Which of 15 crystals with the zinc-blende structure has a band gap of 3.265 eV, within 0.090 eV? The band gap is calculated for one candidate at a time, with WC in FLEUR. Before the present calculations, all structures were relaxed with PBE.

The candidates and their known mean atomic mass are as follows.

| candidate | mean atomic mass (u) |
|---|---|
| NdO | 80.1 |
| AlAs | 51.0 |
| GePb | 139.9 |
| NbP | 61.9 |
| SnC | 65.4 |
| CdSe | 95.7 |
| CuI | 95.2 |
| InSb | 118.3 |
| MgTe | 76.0 |
| NbN | 53.5 |
| InAs | 94.9 |
| ZnO | 40.7 |
| GeSn | 95.7 |
| AlN | 20.5 |
| AgCl | 71.7 |

The choice is guided by earlier results for crystals with the zinc-blende structure, which show that those with a higher mean atomic mass mostly have a smaller band gap. We begin with InSb, which gives 0.000 eV. This is too low, so a crystal with a lower mean atomic mass is chosen next: AlN, with a mean atomic mass of 20.5 u. It gives 3.208 eV. With this value the target of 3.265 eV is met within the tolerance, and this crystal is taken as the one sought.